The task is to find, among 13 crystals that contain niobium, one whose minimum direct gap is 0.955 eV within 0.080 eV. Calculations use PBE+D3(BJ) in VASP, one crystal at a time.

Candidates and their formation energy, known from earlier calculations:

| candidate | formation energy (eV/atom) |
|---|---|
| NbAlAs2Br2 (Pm) | -0.4356 |
| NaNbSb2O6 (P4mm) | -1.7305 |
| Nb2PbAs2O9 (I4/mmm) | -1.8127 |
| Nb2O5 (C2/c) | -2.6929 |
| Nb2BiSbCl16 (C2) | -1.2110 |
| NaNbSe2O7 (Cmcm) | -1.6264 |
| ScNbBr2N2 (Pmm2) | -1.4899 |
| NbGaO4 (P2/m) | -2.1032 |
| LiNbSb2O6 (P4mm) | -1.7391 |
| NbBiC2 (P6_3mc) | 0.8365 |
| KNbCl6 (F-43m) | -1.5683 |
| NbReWS6 (Cm) | -0.9780 |
| NbPS4 (Cm) | -0.6108 |

Earlier results show a pattern for crystals that contain niobium. Those with a higher formation energy mostly have a smaller minimum direct gap, which guides the next pick.

NbAlAs2Br2 is run first and yields 0.600 eV. The result falls short, so the search moves to a lower formation energy: NbPS4 (-0.6108 eV/atom) yields 0.587 eV. This runs against the rule of thumb: NbPS4 lands further from the target. Formation energy is not the only factor. To bring the value up, NbReWS6 follows, whose formation energy of -0.9780 eV/atom is lower. Result: 1.017 eV. NbReWS6 meets the target with 1.017 eV, after three runs.